The question is which share of N replaced by P brings the lattice parameter c of Sc2AlGa3N6 (P31m) to 5.1905 Å, within 0.0700 Å. It is answered by PBEsol calculations carried out with VASP 6.6.1. Runs are available at 0, 16.7, 50, 83.3 and 100 % and at no intermediate or further settings.

The first calculation is done at 50 % and gives 5.5234 Å. The first value exceeds the target. To find which way to go, 0 % is tried next, which gives 5.1473 Å. The result is within the tolerance, which ends the search. In total, two runs were needed. Interpolated between the calculated points, the setting for exactly 5.1905 Å is about 5.7 %.